# Selecting from crystals of two elements by minimum direct gap

Our task is to find, among 16 crystals of two elements, a crystal whose minimum direct gap is 5.20 eV, within 0.20 eV. Each candidate is calculated in turn with LAK, using VASP. The atomic positions and cell shapes come from an earlier relaxation with rev-vdW-DF2. For every candidate the mean atomic mass is known beforehand, and we list it below.

```
candidate          mean atomic mass (u)
PbSe (Cmcm)                         143
WSe2 (R3m)                          114
SiC (P6_3mc)                         20
GaN (P6_3/mmc)                       42
PbO (P4/nmm)                        112
MoTe2 (P6_3/mmc)                    117
BN (Fmm2)                            12
SnS (Pnma)                           75
SnBr2 (CdI2 type)                    93
BN (R3m)                             12
SnSe (Cmcm)                          99
PbBr2 (Cmce)                        122
PbCl2 (Cmce)                         93
WS2 (P6_3/mmc)                       83
PbSe (rock salt)                    143
Si3H (P-3m1)                         21
```

To choose the next candidate, we use a trend seen in earlier results for crystals of two elements: where the mean atomic mass is higher, the minimum direct gap is mostly smaller. Starting with PbSe (rock salt), we obtain 1.00 eV. Too low, then, and so the next candidate should have a lower mean atomic mass. We take BN (Fmm2) (12 u) and find 5.29 eV. This crystal meets the requirement, which completes the search.